## Reaching a target minimum direct gap in ZrTiMn2O6 (R3) by varying the biaxial strain in the (0001) plane

The task is to find the biaxial strain in the (0001) plane that brings the minimum direct gap of ZrTiMn2O6 (R3) to 1.115 eV, within 0.007 eV. Each run is an LDA calculation in GPAW. Only the settings -1.5, -0.75, 0, +0.75 and +1.5 % are open to us.

The first run, at -0.75 %, gives 1.017 eV.

Too low so far. We cannot yet tell which way to move. The second run, at 0 %, yields 1.053 eV.

A linear estimate from the last two runs points to about +1.29 %. The closest setting we can use is +1.5 %. The result there is 1.119 eV.

This meets the target within the tolerance. The search took three runs.

For reference, the next table gathers all of these runs in the order in which they were done.

```
strain (%),minimum direct gap (eV)
-0.75,1.017
0,1.053
1.5,1.119
```